## Determination of the biaxial strain in the (001) plane that yields a target mean nearest-neighbour distance in Al3CoPtRu (P4mm)

We determine the biaxial strain in the (001) plane at which the mean nearest-neighbour distance of Al3CoPtRu (P4mm) reaches 2.544 Å to within 0.004 Å, using PET-OMat-S calculations performed with UPET. Calculations could be carried out only at -3, -1.5, 0, +1.5 and +3 %.

The first run, at 0 %, gives 2.550 Å. The value obtained so far is too high. Since stretching a crystal usually moves its atoms apart, the next run used -1.5 %, which gave 2.532 Å. Although -1.5 % and 0 % are neighbouring settings whose results enclose the target of 2.544 Å, both remain outside the tolerance. The search therefore ends without a match. The closest result, 2.550 Å, belongs to 0 %, and interpolation suggests that the target would be reached at about -0.5 %.